The lattice parameter c of GaAl3N4 (P3m1) depends on the share of Ga replaced by In. Target: 10.17 Å, tolerance 0.02 Å. Each run is a PBEsol calculation in VASP. The calculations cover 0, 33.3, 66.7 and 100 %. No other settings are available.

At 100 %, the first calculation gives 10.46 Å. Too high on the first run, which used an end setting. The remaining settings all lie on one side. Next: 33.3 %. Result: 10.18 Å. That meets the target of 10.17 Å within the tolerance. No further runs are needed.